### Which of the crystals that contain silicon has the desired density?

Calculations with r2SCAN in the unnamed plane-wave code are used to identify which of 11 crystals that contain silicon reaches a density of 4.384 g/cm³, within 0.200 g/cm³. The candidates are treated one at a time. As a guide, the following table gives the mean atomic mass of each crystal, already known.

```
candidate,mean atomic mass (u)
SiGe2 (P-3m1),57.8
Si7Ge (P-43m),33.7
SiO2 (Im-3m),20.0
Ru2Si (P6/mmm),76.7
SiO2 (P6_422),20.0
HfSi2 (Cmcm),78.2
Si3C3N8 (P-6),16.6
Ag2HgSiSe4 (I-4),95.0
SiSe2 (Ibam),62.0
SiSb2 (P4_2/nmc),90.5
TiSi2 (cubic Laves),34.7
```

Earlier results for crystals that contain silicon show that those with a higher mean atomic mass mostly also have a higher density, and this guides the choice among the candidates. The first calculation, for Ru2Si, yields 9.359 g/cm³. The last result lies above the target, which points to a crystal with a lower mean atomic mass. SiO2 (Im-3m), at 20.0 u, produces 1.676 g/cm³. Linear estimation gives a mean atomic mass of about 40.0 u for the target. Among the candidates left, TiSi2 lies nearest at 34.7 u, and its result is 4.271 g/cm³. That matches the target of 4.384 g/cm³, so this crystal is the one being looked for.